## Searching point defects in crystals that contain selenium for a chosen change in volume per atom

One by one, 10 point defects in crystals that contain selenium are calculated with PBE+D3(BJ) in GPAW 26.7.0, with the goal of finding a change in volume per atom of 2.3 % within 0.2 %. Earlier calculations provide the distance to the site's neighbours for all of the candidates, summarised in the table that follows.

\begin{tabular}{lrrr}
\hline
candidate & crystal structure & defect & mean distance to neighbours (Å) \\
\hline
In2SeS & P-6m2 & 25\% Si, +0.8\% biaxial strain in the (0001) plane & 2.49 \\
Ga4Se3S & P3m1 & Pb-doped, cell of 32 atoms & 2.75 \\
TiVSe2S2 & P3m1 & 12.5\% Cl & 2.50 \\
HfPtTeSe3 & P3m1 & Zr-doped, cell of 24 atoms & 2.71 \\
GaSe & P-6m2 & Si-doped, +1\% biaxial strain in the (0001) plane, cell of 32 atoms & 2.40 \\
Al2Se2BrCl & Pmm2 & 6.25\% Sb, −1.2\% biaxial strain in the (001) plane & 2.68 \\
Ga4TeSe2S & R3m & Bi-doped, cell of 32 atoms & 2.67 \\
Mo2Se3S & P3m1 & Nb-doped, cell of 24 atoms & 2.55 \\
SnSeS & P3m1 & 11.1\% P, +0.75\% biaxial strain in the (0001) plane & 2.60 \\
Sn2SeS3 & P3m1 & Ti-doped, +1\% biaxial strain in the (0001) plane, cell of 24 atoms & 2.51 \\
\hline
\end{tabular}

The choice of candidates is guided by earlier results for point defects in crystals that contain selenium, in which a larger distance to the site's neighbours usually came with a larger change in volume per atom.

1. The first candidate is Ti-doped Sn2SeS3, and its change in volume per atom comes out as −1.1 %.
2. Being below the target, this result leads us to Zr-doped HfPtTeSe3, which has a larger distance to the site's neighbours of 2.71 Å. The calculation returns −0.3 %.
3. Since the value is too low, we move to a crystal with a larger distance to the site's neighbours, namely Pb-doped Ga4Se3S at 2.75 Å. Its result is 2.3 %.

Since this result falls within the tolerance, this is the crystal that was sought, found after three runs.